The task is to find, among 11 crystals that contain titanium, one with a formation energy of -0.5075 eV/atom ± 0.0400 eV/atom. The candidates are calculated one after another with MS1 in VASP 6.6.1.

Values of mean nearest-neighbour distance, known from earlier calculations, are as follows for each candidate.

```
candidate,structure,mean nearest-neighbour distance (Å)
Ba4ZrHfTi2O12,I4/mmm,2.1837
CaTiN2,I-42d,2.0550
Ti2V2Si4As3P,I4mm,2.5284
TiCo2Si2,I4/mmm,2.3196
Ti2CuMo,P4/mmm,2.6912
Ti2AlMo,P4/mmm,2.7345
TiZnN2,I-42d,1.9596
TiAl,P4/mmm,2.8169
TiTaCN,P-6m2,2.1990
TiCdN2,I-42d,2.0183
Ti2GaMo,P4/mmm,2.7283
```

Earlier results for crystals that contain titanium show that those with a larger mean nearest-neighbour distance mostly have a higher formation energy. This guides the choice of candidates.

For Ti2AlMo, chosen first, the result is -0.3455 eV/atom. The value is too high. Moving to a smaller mean nearest-neighbour distance, we calculate Ti2CuMo, whose mean nearest-neighbour distance is 2.6912 Å, and obtain -0.1542 eV/atom. The rule of thumb fails for Ti2CuMo, whose result moved away from the target. The mean nearest-neighbour distance is a guide, not a complete description, and further candidates are needed. Since the value exceeds the target, we turn to a crystal with a smaller mean nearest-neighbour distance, TiCo2Si2 (2.3196 Å). Its result is -0.5501 eV/atom. This is too low, so a crystal with a larger mean nearest-neighbour distance is taken next: Ti2V2Si4As3P, with 2.5284 Å. It gives -0.4871 eV/atom. This crystal is the one sought, and the search ends.